Here we search for the pressure that gives AlRu (CsCl type) a Debye temperature of 503.35 K, with a tolerance of 2.00 K, by running PET-OMAD-S calculations in UPET 0.3.1. Runs are available at 0, 3, 6 and 12 GPa and at no other settings.

We start at 0 GPa and get 492.37 K.
The value from the first run, made at the end of the range, is too low. The remaining settings all lie on one side, so 3 GPa comes next. It yields 502.58 K.
This is close enough: 3 GPa gives 502.58 K, so the target of 503.35 K is met after two runs.